The aim here is to find, among 15 crystals that contain selenium, one with a density of 5.014 g/cm³ to within 0.100 g/cm³. Each candidate is calculated in turn using PET-MAD-S 1.6 in UPET.

We already know the mean atomic mass of each candidate, collected in the table below.

| candidate | structure | mean atomic mass (u) |
|---|---|---|
| Hg8Te3Se3S2 | Pm | 143 |
| Mg3CdTe3Se | Pmm2 | 81 |
| GeSb2Te3Se | Imm2 | 111 |
| Al2CdSe4 | spinel | 69 |
| ZnSe | P4_2/mnm | 72 |
| MgCuSe2 | P3m1 | 61 |
| VCoSe4 | Cmmm | 71 |
| CdSnSe2 | P-4m2 | 97 |
| ZnCd2Se3 | I-4m2 | 88 |
| MgZn4Cd3Se3S5 | Cm | 64 |
| Zn5SeS4 | Imm2 | 53 |
| ZnCd3Se4 | Pm | 90 |
| PdSbSe | P2_13 | 102 |
| Cu3AsSe4 | I-42m | 73 |
| Ag8SnSe6 | Pmn2_1 | 97 |

Looking at earlier results for crystals that contain selenium, a higher mean atomic mass usually comes with a higher density. The search makes use of this. Our first calculation, for MgCuSe2, yields 4.378 g/cm³. Since the result is below the target, the next candidate should have a higher mean atomic mass. We pick Cu3AsSe4 (73 u), which gives 5.640 g/cm³. A linear estimate from the last two results points to a mean atomic mass near 67 u. The nearest remaining candidate is Al2CdSe4, at 69 u, which yields 5.006 g/cm³. So this crystal is the one sought, found in three runs.